This search looked for a crystal among 13 elemental crystals whose maximum zone-centre phonon frequency without LO shift came to 265.1 cm⁻¹ within 7.0 cm⁻¹, calculating each candidate in turn with EAM in LAMMPS.

The mean nearest-neighbour distance of each candidate was known from earlier calculations and is listed in the table below.

| candidate | structure | mean nearest-neighbour distance (Å) |
|---|---|---|
| Ag | P6/mmm | 2.7353 |
| Ag | R-3m | 2.8911 |
| Au | P6_3/mmc | 2.8800 |
| Re | hcp | 2.7395 |
| Ti | P6/mmm | 2.7250 |
| Ta | P6/mmm | 2.7199 |
| Au | R-3m | 2.8787 |
| Co | hcp | 2.4954 |
| Cu | P6_3/mmc | 2.5495 |
| Zr | P6/mmm | 3.0033 |
| Pb | hcp | 3.4890 |
| Au | hcp | 2.8760 |
| Pd | hcp | 2.7389 |

For elemental crystals, earlier results showed that the maximum zone-centre phonon frequency without LO shift was mostly lower where the mean nearest-neighbour distance was larger. The search made use of this.

The first candidate was Co, with a maximum zone-centre phonon frequency without LO shift of 320.7 cm⁻¹.

A result that high called for a larger mean nearest-neighbour distance. The next candidate, Ta, with a mean nearest-neighbour distance of 2.7199 Å, gave 143.8 cm⁻¹.

Following a straight line through the two latest results, the target lay at a mean nearest-neighbour distance of about 2.5660 Å. Cu, at 2.5495 Å, was the nearest of those left and gave 268.7 cm⁻¹.

This crystal met the tolerance, and the search stopped after three runs.